One candidate at a time, the minimum direct gap of 13 crystals of space group P-3m1 is calculated with r2SCAN in VASP until one comes to 0.70 eV, within 0.09 eV. The table lists the formation energy of every candidate, taken from earlier calculations.

| candidate | formation energy (eV/atom) |
|---|---|
| Zr2HfS6 | -1.5009 |
| SrAg2Se2 | -1.0271 |
| SrCa2P2 | -1.3394 |
| SnPb2Te2Se | -0.4778 |
| SrCa2N2 | -0.8489 |
| SrCa2As2 | -1.4011 |
| ScAl2BiO6 | -2.8343 |
| Bi2O3 | -1.2217 |
| Sc2Al3InN6 | -1.3694 |
| BaAg2Se2 | -1.0193 |
| Mg2Cd4Se3S3 | -0.9703 |
| AlAuS2 | -0.4898 |
| Ca2SF2 | -3.5055 |

For crystals of space group P-3m1, previous results link a higher formation energy to a smaller minimum direct gap in most cases, which informs the next choice.

The first candidate is Bi2O3, with a calculated minimum direct gap of 1.92 eV.

Too high. The next choice is AlAuS2, whose formation energy is higher at -0.4898 eV/atom. It yields 1.62 eV.

This is too high, so the next candidate has a higher formation energy: SnPb2Te2Se, with -0.4778 eV/atom. It gives 0.61 eV.

This is the crystal sought, and the search ends.